We look for the biaxial strain in the (11-20) plane that brings the volume per atom of GaInN2 (P3m1) to 13.75 Å³, within 0.05 Å³, using r2SCAN calculations in VASP. Only the settings -3, -1.5, 0, +1.5 and +3 % are available for calculation.

The search opens at 0 % with a result of 13.51 Å³. The value so far is too low. Since stretching a crystal usually gives it more volume, the next run moves to +3 %, which gives 14.04 Å³.

A linear estimate from the last two results points to about +1.4 %. We run the closest setting, +1.5 %, and get 13.76 Å³. That is within the tolerance, so the search stops here.